## Selection of a crystal with a required mean nearest-neighbour distance from crystals that contain iridium

The question addressed here is which of 11 crystals that contain iridium reaches a mean nearest-neighbour distance of 2.77 Å, with a tolerance of 0.01 Å. It is answered by calculating the mean nearest-neighbour distance with optB88-vdW in CP2K, candidate by candidate.

The following table lists the candidates together with their mean atomic mass, which is already known.

```
candidate	mean atomic mass (u)
TiAlIrRu (P4mm)	92
Sr2Zr2GaIr4 (C2/m)	133
LaIrSi3 (I4mm)	83
ZrNb2IrSi4 (Pm)	73
IrO2 (rutile)	75
CoIrRuW (Pmmm)	134
Sr2Ti2GaIr4 (C2/m)	123
IrRu (P-3m1)	147
NbIr3 (Cu3Au type)	167
NbIr (P4/mmm)	143
TaIr3 (Cu3Au type)	189
```

In earlier results for crystals that contain iridium, those with a higher mean atomic mass have, for the most part, a larger mean nearest-neighbour distance. The selection of candidates takes this into account.

1. Calculated first, ZrNb2IrSi4 gives a mean nearest-neighbour distance of 2.54 Å.
2. Too low. The search turns to Sr2Ti2GaIr4, whose mean atomic mass of 123 u is higher, and finds 2.64 Å.
3. A straight line through the last two results puts the target at a mean atomic mass of about 188 u. Among the remaining candidates, TaIr3 comes nearest, with 189 u, and it gives 2.77 Å.

The deviation from the target is within the tolerance, which identifies this crystal as the one sought.